**Finding the pressure that gives FeC5O5 (C2/c) the wanted band gap**

The target is a band gap of 5.159 eV for FeC5O5 (C2/c), within 0.010 eV, and the setting to be found is the pressure. All runs use M06-SX in VASP. All calculations used structures that had been relaxed beforehand with r2SCAN+D3(BJ). The available settings are limited to 0, 1.5, 3 and 6 GPa, and no runs are possible between or beyond them.

The first run, at 0 GPa, gives 5.270 eV.

The starting setting sat at the edge of what is available, and the value it produced is too high. That leaves only settings on one side. Running 1.5 GPa next gives 5.159 eV. This meets the tolerance, and no further runs are needed.